Goal: find the pressure that gives CdPbSe2 (R3m) a band gap of 1.33 eV, to within 0.02 eV. Each run is an HSE06@PBE calculation in GPAW 26.7.0. The structures were relaxed beforehand with PBEsol. We can only run the calculations at 0, 1, 2 and 4 GPa.

A first calculation at 0 GPa returns 1.55 eV. The first run used an end setting and gave a value that was too high. Only settings on one side remain. The next is 1 GPa, which gives 1.44 eV. A straight line through the last two points gives about 2.0 GPa. The nearest available setting is 2 GPa. It yields 1.32 eV. That is close enough to 1.33 eV. The search stops after three runs.